### A crystal with the wanted bulk modulus, picked from crystals that contain zinc

We want a crystal with a bulk modulus of 146.6 GPa, within 3.0 GPa, from a list of 10 crystals that contain zinc. Method: PBEsol, program: unnamed code, one candidate per run.

The table below gives the volume per atom of each candidate, taken from earlier calculations.

| candidate | structure | volume per atom (Å³) |
|---|---|---|
| ZnSnSbP | Cc | 26.247 |
| Zn2GaPN4 | I-4 | 10.553 |
| ZnO | wurtzite | 11.778 |
| Zn2Si2SbAs3 | C2 | 22.640 |
| ZnSiSb2 | I-42d | 27.053 |
| Mg2ZnCdO4 | P3m1 | 12.860 |
| Zn2CdO3 | Cmc2_1 | 13.031 |
| Zn2Sn2SbP3 | C2 | 24.201 |
| ZnBe6Ni | R-3m | 8.784 |
| ZnSiSbAs | I2_12_12_1 | 24.095 |

For crystals that contain zinc, past results show volume per atom and bulk modulus mostly moving in opposite directions: a larger volume per atom, a lower bulk modulus. That steers the search.

Run 1 is ZnSiSb2, and the bulk modulus comes out as 56.7 GPa. Too low, so we chose Mg2ZnCdO4, with a smaller volume per atom of 12.860 Å³. It gives 118.2 GPa. Below target. Next is Zn2GaPN4, with a smaller volume per atom (10.553 Å³). Result: 195.4 GPa. Drawing a straight line through the two latest points suggests a volume per atom near 12.011 Å³. So next is ZnO (11.778 Å³): 144.8 GPa. That settles it: this is the crystal we were looking for.